The aim is to identify, among 8 crystals of space group Pmmn, one with a formation energy of -0.873 eV/atom within 0.080 eV/atom, and to this end the candidates are calculated one at a time with LDA in SIESTA 5.4.2. Each candidate's mean atomic mass is available beforehand and is given in the following table.

| candidate | mean atomic mass (u) |
|---|---|
| ZrBrN | 61.71 |
| TaMoS4 | 67.52 |
| AgAu | 152.42 |
| Ta2O5 | 63.13 |
| MoSnS4 | 57.15 |
| TiBrO | 47.92 |
| CdPbS2 | 95.93 |
| Zr2CN | 52.12 |

The choice of candidates is guided by earlier results for crystals of space group Pmmn, in which the formation energy is mostly higher where the mean atomic mass is higher.

1. The search begins with TiBrO, whose formation energy comes out as -2.650 eV/atom.
2. The result is too low, so a candidate with a higher mean atomic mass is needed, and CdPbS2, at 95.93 u, gives -0.672 eV/atom.
3. Since this is too high, a crystal with a lower mean atomic mass is taken next: TaMoS4, with a mean atomic mass of 67.52 u, which gives -1.257 eV/atom.

After three runs, the search ends without a match. Taken together with the rule that guided the selection, the results so far place the wanted crystal at a mean atomic mass between 67.52 u and 95.93 u, yet none of the candidates still untried falls within that interval. The closest result obtained was that of CdPbS2, at -0.672 eV/atom.